### Among crystals of three elements, a crystal with the wanted effective hole mass

Which of these 10 crystals of three elements has an effective hole mass of 1.74 mₑ, to within 0.08 mₑ? We work through them one at a time with r2SCAN in VASP. Before these calculations, all structures had been relaxed with PBEsol. The table below lists the band gap of each candidate, taken from earlier calculations.

```
candidate     structure  band gap (eV)
BaSrO4           Pmn2_1            2.9
Y5InN6             P2/m            1.1
AlIn2As3         C222_1            0.9
Nb2Te2O9           Fdd2            3.2
Al2AsP              R3m            1.7
Al4GaP5              Cm            1.9
HfPtGe     half-Heusler            1.3
NbInO4            P-4m2            2.4
NaO3F             P2_13            3.3
ZrSiO4           I4_1/a            4.8
```

Among crystals of three elements, a larger band gap mostly goes with a larger effective hole mass, according to earlier results. This tells us where to look first.

1. The first candidate is AlIn2As3. Its effective hole mass comes out as 0.20 mₑ.
2. To bring the value up we choose a larger band gap: Al4GaP5 has 1.9 eV and gives 0.34 mₑ.
3. Too low. The next candidate is BaSrO4, with a larger band gap of 2.9 eV, and it gives 2.32 mₑ.
4. The linear estimate says a band gap of about 2.6 eV. We pick NbInO4, whose band gap of 2.4 eV is the closest available, and obtain 1.53 mₑ.

This search ended without a match. Going by the results so far and the rule that guided the search, the crystal we want should have a band gap between 2.4 eV and 2.9 eV, but none of the candidates we have not yet tried falls in that range. The closest we came was NbInO4, at 1.53 mₑ.